**SiGe (Pmma) and biaxial strain in the (001) plane: a step-by-step search for a wanted mean nearest-neighbour distance**

Here we search for the biaxial strain in the (001) plane that brings the mean nearest-neighbour distance of SiGe (Pmma) to 2.3696 Å, to within 0.0008 Å. Each trial is a calculation with r2SCAN in VASP. Only -1.5, -1, -0.5 and 0 % are available as settings for the runs, and any answer must be chosen from among them.

To get started, we calculate at 0 % and obtain 2.3847 Å. With a value that is too high, we can use what physics tells us to pick the next setting. In this case stretching a crystal usually moves its atoms apart, which points toward -1 %, and that setting gives 2.3743 Å.

From a linear estimate based on the latest two runs, the target should be reached at about -1.45 %. We choose -1.5 % as the nearest setting and obtain 2.3692 Å. This is close enough to 2.3696 Å to count as a match, so no further runs are needed. In total we made three runs.

Before moving on, let us collect the runs we have just described in one table, keeping the order in which they were done.

```
strain (%)  mean nearest-neighbour distance (Å)
0                                        2.3847
-1                                       2.3743
-1.5                                     2.3692
```